Which pressure brings the mean nearest-neighbour distance of GePbCO6 (P2) to 1.5800 Å, within 0.0008 Å? PBE calculations in GPAW 26.7.0 are made at several settings to find out. Runs are available only at 0, 2.5, 5 and 7.5 GPa.

The search starts at 0 GPa, which gives 1.5965 Å. So far the value was too high. The next setting, 2.5 GPa, lies on the side indicated by the fact that pressure usually brings the atoms closer together. Its result was 1.5902 Å. A straight line through the last two runs reaches the target at about 6.5 GPa. The nearest available setting, 7.5 GPa, gives 1.5796 Å. This meets the target of 1.5800 Å within the tolerance, and the search stops after three runs.

Below, each run appears in the order in which it was made.

| pressure (GPa) | mean nearest-neighbour distance (Å) |
|---|---|
| 0 | 1.5965 |
| 2.5 | 1.5902 |
| 7.5 | 1.5796 |